# Finding a target electron affinity among films with (110) faces

The question was which of 12 films with (110) faces had an electron affinity of 4.708 eV, within 0.100 eV. It was answered by PBE calculations in GPAW 26.7.0, one candidate after another. Values of the mean nearest-neighbour distance were available from earlier calculations for all candidates. They are collected in the table below.

```
candidate           crystal structure                     film  mean nearest-neighbour distance (Å)
CdS(110)                  zinc blende                   16.7 Å                                2.526
SiO2(110)                         I-4                   12.5 Å                                1.616
PbSe(110)                   rock salt                   19.8 Å                                2.984
AlAs(110)                           –  10 Å, As at the surface                                2.464
CaSe(110)                   rock salt                    4.2 Å                                2.791
Rb2KCl3(110)                        –   8 Å, Rb at the surface                                3.309
Sr3Ca6BiSb2P3(110)                  –   9 Å, Sb at the surface                                2.920
LiMgAs(110)              half-Heusler                   11.0 Å                                2.640
InAgSe2(110)                    I-42d                    6.6 Å                                2.582
GeSe2(110)                      I-42d                   10.7 Å                                2.336
BaSrO2(110)                    P4/mmm                   13.6 Å                                2.610
GePbSe2(110)                   P4/mmm                    6.0 Å                                2.665
```

Earlier results for films with (110) faces showed that those with a larger mean nearest-neighbour distance mostly had a smaller electron affinity. This guided the choice of candidates.

First, LiMgAs(110) was calculated, giving 3.187 eV. To raise the value, a smaller mean nearest-neighbour distance was needed. AlAs(110), with a mean nearest-neighbour distance of 2.464 Å, came next and gave 4.511 eV. The value fell short of the target, so the search moved to a smaller mean nearest-neighbour distance, taking GeSe2(110) (2.336 Å). It gave 4.706 eV. With this, the crystal matching 4.708 eV had been found, after three runs.